## Tuning the strain normal to the plane of Mo4As3P (C2) by biaxial strain in the (100) plane

At which biaxial strain in the (100) plane does Mo4As3P (C2) have a strain normal to the plane of 0.590 %, within 0.060 %? This is determined with LDA calculations in Quantum ESPRESSO 7.5. Runs are possible only at -1, -0.5, +0.5 and +1 %.

The first run, at +1 %, gives −0.564 %. A crystal that is stretched in a plane usually gets thinner across it. As the value is too low, +0.5 % is the next setting to try. It gives −0.281 %. A straight-line estimate gives about −1.04 %. The nearest setting, −1 %, yields 0.583 %. This is close enough to 0.590 %. The search is complete.

The table below lists all runs described above, in the order in which they were made.

\begin{tabular}{lr}
\hline
strain (\%) & normal strain (\%) \\
\hline
1 & -0.564 \\
0.5 & -0.281 \\
-1 & 0.583 \\
\hline
\end{tabular}